Tuning the electron affinity of As2S3 (single layer) by changing the strain along the line at right angles to a shortest lattice vector under uniaxial stress

Suppose we need the electron affinity of As2S3 (single layer) to be 3.51 eV, to within 0.01 eV. At which strain along the line at right angles to a shortest lattice vector under uniaxial stress does that happen? Calculations with HSE06@PBE in GPAW 26.7.0 can tell us. For the geometry, the structures were taken as relaxed earlier with PBEsol. In this tutorial, the only settings we can run are -2, -1, 0, +1 and +2 %.

At 0 %, the first run comes out at 3.48 eV.

The value is too low. To learn which way to move, we need a second point, so we run at +2 % and get 3.53 eV.

A straight line through the last two runs reaches the target at about +1.2 %. The nearest available setting is +1 %, which gives 3.51 eV.

This result is close enough to the target of 3.51 eV, and the search stops here after three runs.